The question was at which pressure the mean nearest-neighbour distance of AgCl (rock salt) would come to 2.680 Å, with a tolerance of 0.004 Å. Calculations with PBE+D4 in CP2K were used to answer it. Runs were limited to 0, 1.5, 3 and 6 GPa, and the answer was sought among these settings only.

We started at 3 GPa, which gave 2.721 Å. So far the value had been too high. It is established that pressure usually brings the atoms closer together, so 6 GPa was chosen for the next run, and it gave 2.682 Å. This was close enough to the target, and we stopped the search at that point.